## Crystals that contain oxygen screened for a wanted band gap

Among 12 crystals that contain oxygen, we looked for a band gap of 4.6 eV, within 0.2 eV. The band gap was computed with G0W0@PBE in VASP 6.6.1 for one candidate at a time. All structures were first relaxed with PBEsol. The mean atomic mass of each candidate is known and given in the table.

| candidate | structure | mean atomic mass (u) |
|---|---|---|
| SrO | P6_3/mmc | 51.81 |
| Si2GeSnO8 | Immm | 31.29 |
| Si3SnO8 | Cmmm | 27.58 |
| CdSnH2O4 | Pm | 37.14 |
| Li2NbBiO6 | R3 | 41.18 |
| PbTiO3 | Amm2 | 60.61 |
| Y2SiGeO7 | Cm | 35.50 |
| TaAlO4 | P-4m2 | 45.32 |
| LiBO2 | I-42d | 12.44 |
| HfTiGe2O6 | Fm-3m | 46.76 |
| SiGeSn2O8 | P2/m | 38.84 |
| Cu3AgO2 | R-3m | 55.08 |

We guided the choice by a trend seen in earlier results for crystals that contain oxygen. Those with a higher mean atomic mass mostly show a smaller band gap.

The first candidate is CdSnH2O4. Its band gap is 2.6 eV. The value is too low. The next candidate, Si3SnO8, has a lower mean atomic mass of 27.58 u and gives 5.8 eV. A straight line through the last two results puts the target at a mean atomic mass of about 31.16 u. Of the remaining candidates, Si2GeSnO8 comes nearest (31.29 u). It gives 4.7 eV. The result is within the tolerance, so the search ends with this crystal after three runs.